For SiC (wurtzite), we look for the pressure that gives a minimum direct gap of 4.072 eV, accepting a deviation of 0.007 eV. The runs are done with FLEUR at the PW91 level. Before these calculations, all structures were relaxed with PBE. Keep in mind that calculations are possible at 0, 5, 10 and 15 GPa and at no other settings.

We start at 0 GPa and obtain 3.971 eV.

The first run used a setting at one end of the available range, and its result came out too low. Only settings on one side are left to try, so the next run uses 5 GPa. It gives 4.014 eV.

A straight line through the two latest points gives about 11.7 GPa. We run the nearest available setting, 10 GPa, and get 4.054 eV.

The last step went the right way but not far enough. We go further, to 15 GPa, and obtain 4.091 eV.

Result of the search: no setting found. Neighbouring settings 10 GPa and 15 GPa give values on either side of the target of 4.072 eV, and both are outside the tolerance. Closest setting: 10 GPa, at 4.054 eV. Linear estimate for the target: about 12.4 GPa.